Aim: find the pressure at which SrHfO3 (cubic perovskite) has a mean nearest-neighbour distance of 2.2406 Å, within 0.0020 Å, using PBE in VASP. Settings are limited to 0, 3, 6 and 9 GPa.

First run at 6 GPa: 2.2154 Å.

The current result is too low. This points to 0 GPa, because pressure usually brings the atoms closer together, and the run at 0 GPa gives 2.2407 Å.

The run at 0 GPa gives 2.2407 Å, which meets the target of 2.2406 Å.